This entry searches 10 crystals that contain arsenic for one with a bulk modulus of 67.2 GPa, allowing 1.0 GPa. I calculate candidates in turn with PET-MAD-S 1.6, using UPET.

The volume per atom of each candidate is known from earlier calculations and is listed below.

```
candidate          volume per atom (Å³)
Al4InAs3P2 (R3m)                 22.961
ZnCdSn2As4 (I-4)                 26.802
Al2In4Sb3As3 (Cm)                29.558
AlInB6As4P4 (P1)                 15.042
KSr2AsBr2 (P-6m2)                34.017
Al5SbAs3P (Cm)                   23.614
Ga4SbAs4N (R3m)                  21.747
Mg3BiAs (Pmm2)                   27.115
Al6Sb3AsP2 (P31m)                25.271
ZnCdSnPbAs4 (I-4)                27.483
```

For crystals that contain arsenic, those whose volume per atom is larger have mostly had a bulk modulus that is lower, according to earlier results. That guides which candidate comes next.

Starting with Al5SbAs3P, the bulk modulus is 65.2 GPa. The result is below the target. I turn to a crystal with a smaller volume per atom, Ga4SbAs4N (21.747 Å³), which gives 66.6 GPa. That matches the target of 67.2 GPa, and the search stops after two runs.